For MgAl2O4 (spinel), which biaxial strain in the (001) plane brings the density to 3.63 g/cm³, give or take 0.01 g/cm³? We find out by running rigid-ion Morse in LAMMPS 22 Jul 2025. Keep in mind that the runs are limited to -4.5, -3, -1.5 and 0 %.

We start at -4.5 % and get 3.72 g/cm³. The current value is too high. From physics, stretching a crystal usually lowers its density, so the search moves on to -3 %. The result is 3.67 g/cm³. Drawing a straight line through the last two results, we expect the target at about -1.8 %. At -1.5 %, the nearest setting we can use, the result is 3.63 g/cm³. This is within the tolerance, and no further runs are needed.

The table below lists all the runs described above, in the order they were made.

| strain (%) | density (g/cm³) |
|---|---|
| -4.5 | 3.72 |
| -3 | 3.67 |
| -1.5 | 3.63 |